The search covers 17 crystals of space group P4/mmm, of which one with a density of 8.196 g/cm³, to within 0.300 g/cm³, is required. Each candidate is calculated individually with PET-OMat-S in UPET 0.3.1. The mean atomic mass of each candidate, already known, is listed in the following table.

```
candidate   mean atomic mass (u)
LaAl7N8                       27
Li2PbPN                       53
TaWN2                         98
Li3Sb                         36
Ti3Pd5                        84
Ca2SnPBr3                     67
TiNb3CN3                      48
Fe9Co5Ni2                     57
TiMn2Co4Sb                    64
Y2Ga8Cu                       73
Sr2ZrSnO6                     48
CuRu                          82
Zr2CN                         52
KNiF3                         31
HfNbPC                        79
ScNbCd2O6                     46
Sr2HfCrO6                     50
```

The choice is guided by a trend in earlier results for crystals of space group P4/mmm: those with a higher mean atomic mass mostly show a higher density.

1. For Zr2CN, the first candidate, the calculation yields 6.878 g/cm³.
2. Being too low, this value points to a crystal with a higher mean atomic mass. TiMn2Co4Sb, with 64 u, is calculated next and gives 8.217 g/cm³.

With this value, the crystal meets the target of 8.196 g/cm³ and the search is complete after two runs.